## Volume per atom of Si4Ge5Sn (R3m) as a function of biaxial strain in the (0001) plane

The aim here is to find the biaxial strain in the (0001) plane at which Si4Ge5Sn (R3m) has a volume per atom of 22.90 Å³, within 0.03 Å³. The volume per atom was calculated with MACE-MPA-0 in MACE. Only the settings -2.25, -1.5, -0.75 and 0 % are accessible in these calculations.

The first run, at 0 %, gives 23.11 Å³. Our value is too high. We know that stretching a crystal usually gives it more volume, so the next setting to try is -1.5 %, and it yields 22.65 Å³.

The linear estimate based on the last two runs is about -0.68 %. At -0.75 %, the nearest setting available, the result is 22.88 Å³. This value is close enough to the target of 22.90 Å³, and no further runs are needed.